The biaxial strain in its plane at which NiCl2 (single layer) reaches a chosen mean nearest-neighbour distance

For NiCl2 (single layer), the mean nearest-neighbour distance is to be brought to 2.413 Å, within 0.002 Å, by choosing the biaxial strain in its plane. Calculations with r2SCAN in the unnamed plane-wave code at different settings settle the question. Here the available settings are -1.2, 0, +1.2 and +2.4 %, and results exist for no others.

At +2.4 %, the first run gives a value of 2.421 Å. As the value we have is too high, we use the fact that stretching a crystal usually moves its atoms apart to decide where to go next. This points to +1.2 %, for which the calculation gives 2.409 Å. Since no further setting lies between +1.2 % and +2.4 %, and neither of their results is within the tolerance of the target, no setting satisfies the condition. The closest is +1.2 %, which gives 2.409 Å. Linear interpolation between the two results suggests that 2.413 Å would be met at about +1.6 %.